**Finding the biaxial strain in the (0001) plane for a set density in ZrHfN2 (P-6m2)**

Here, PBE calculations in SIESTA locate the biaxial strain in the (0001) plane that gives ZrHfN2 (P-6m2) a density of 9.83 g/cm³ to within 0.04 g/cm³. Runs are possible at -1.5, 0, +1.5 and +3 % only.

The initial setting is 0 %, and the result is 10.28 g/cm³. The current value is too high. It is known that stretching a crystal usually lowers its density. This points the search to +1.5 %, and the run there gives 10.04 g/cm³. By a linear estimate from the last two runs, the target lies at about +2.8 %. At the nearest setting, +3 %, the result is 9.80 g/cm³. The value falls within the tolerance of the target, which ends the search.